**Finding the biaxial strain in the (111) plane that gives Sn (diamond) a target mean nearest-neighbour distance**

The question is at which biaxial strain in the (111) plane the mean nearest-neighbour distance of Sn (diamond) reaches 2.8431 Å, within 0.0010 Å. I answered it with PBEsol calculations in the unnamed code. Keep in mind that I can only compute at -1.2, 0, +1.2 and +2.4 %.

First I tried 0 %. That gives 2.8321 Å. At this point the value is too low. Since stretching a crystal usually moves its atoms apart, I moved to +1.2 %, which gave 2.8377 Å.

Linearly, the last two runs point to about +2.4 %. I used +2.4 %, the nearest available setting, which comes out at 2.8426 Å. That falls inside the tolerance, and the search took three runs in total.